Going through films with (100) faces that contain tellurium to match an electron affinity

The goal is to find, among 13 films with (100) faces that contain tellurium, one with an electron affinity of 4.54 eV to within 0.04 eV. We compute the electron affinity candidate by candidate, using PBE in GPAW. Before any of these calculations, the crystal structures had been relaxed with PBEsol, which is another method. From earlier calculations we already know the band gap of each candidate:

```
candidate	crystal structure	film	band gap (eV)
GaInTeS(100)	Pmn2_1	8.2 Å	0.500
IrSbTe(100)	Pca2_1	16.0 Å	0.252
Mg2HgTe2Se(100)	Imm2	4.5 Å	1.909
Pb5TeSe4(100)	C2/m	12.6 Å	0.692
HgTe(100)	zinc blende	11.5 Å	0.469
ZnCdHgTe3(100)	Imm2	9.0 Å	1.166
In2TeS(100)	Pmn2_1	8.4 Å	0.934
Te8Se(100)	C2	7.4 Å	0.786
Zn2CdTe3(100)	I-4m2	11.0 Å	1.545
MgHg2Te2S(100)	Imm2	4.5 Å	1.114
MgZnHgTe3(100)	Imm2	8.9 Å	1.396
HgCdTe2(100)	Pmn2_1	9.2 Å	1.266
Cd4HgTe5(100)	Imm2	6.9 Å	1.427
```

We can lean on earlier results here. For films with (100) faces that contain tellurium, a larger band gap mostly comes with a smaller electron affinity.

The first candidate is Cd4HgTe5(100), and it gives 3.68 eV. Below the target. Next is HgTe(100), whose band gap is smaller at 0.469 eV, giving 4.36 eV. The result lies below the target. The next candidate therefore has a smaller band gap, namely IrSbTe(100) at 0.252 eV, and gives 4.54 eV. That matches 4.54 eV, so the search ends here after three runs.